Target: a net spin moment per atom of 0.53 μB, within 0.02 μB. Candidates: 8 crystals of four elements. Each is calculated in turn with PBEsol in VASP 6.6.1.

Earlier calculations give the density of states near the Fermi level for every candidate. The table lists them.

| candidate | structure | DOS within 0.2 eV of the Fermi level (states/eV per atom) |
|---|---|---|
| Cr2TlBiO6 | Pmm2 | 0.45 |
| Cs4VGaAs4 | I222 | 0.22 |
| La2VPtO6 | P4/mmm | 0.47 |
| La2TiVS6 | Fm-3m | 0.46 |
| La3Mn3Al2C2 | P-4m2 | 0.81 |
| Nb2CrCN2 | Imm2 | 0.46 |
| Zn2Fe3Co3C2 | P4mm | 0.73 |
| Ca3VAs2C | P-6m2 | 0.58 |

For crystals of four elements, earlier results link the density of states near the Fermi level to the net spin moment per atom. A higher density of states near the Fermi level mostly means a larger net spin moment per atom. Candidates are chosen accordingly. Run 1: La3Mn3Al2C2. Result: 0.68 μB. Too high. The next pick is Zn2Fe3Co3C2, whose density of states near the Fermi level is lower, at 0.73 states/eV per atom. It gives 0.52 μB. This crystal matches the target of 0.53 μB. The search is complete after two runs.